At which strain along [11-20] under uniaxial stress does GeBi3SbTe7 (P3m1) have a density of 7.226 g/cm³, to within 0.006 g/cm³? We address this with rev-vdW-DF2 calculations in VASP 6.6.1. Runs were possible only at the settings -2.4, -1.2, 0, +1.2 and +2.4 %.

At 0 %, the calculation yields 7.210 g/cm³.

The result so far is too low. It is known that stretching a crystal usually lowers its density. The next run therefore uses −2.4 %. It gives 7.274 g/cm³.

The results at −2.4 % and 0 % bracket the target. So −1.2 %, which lies in between, is tried next. The result is 7.241 g/cm³.

The search ends without a match. The target of 7.226 g/cm³ lies between the results for −1.2 % and 0 %. Neither result is within the tolerance. The best available setting is −1.2 %, which gives 7.241 g/cm³. Linear interpolation places the target near −0.6 %.